We determine the share of Hg replaced by Zn at which the density of Cd3Hg2Te4Se (I-4m2) reaches 6.107 g/cm³ within 0.040 g/cm³, using r2SCAN calculations in VASP. We considered exclusively the values 0, 25, 50, 75 and 100 %.

We start at 0 % and obtain 6.479 g/cm³. Here the first setting, taken from one end of the range, gave too high a result. Consequently, the search moves to 25 %, which gives 6.287 g/cm³. The linear estimate from the last two runs is about 48 %. At 50 %, nearest to it, the result is 6.082 g/cm³. This lies within the tolerance of the target, so the search ends after three runs.

For reference, each run is given below in chronological order.

```
share replaced (%)  density (g/cm³)
0                             6.479
25                            6.287
50                            6.082
```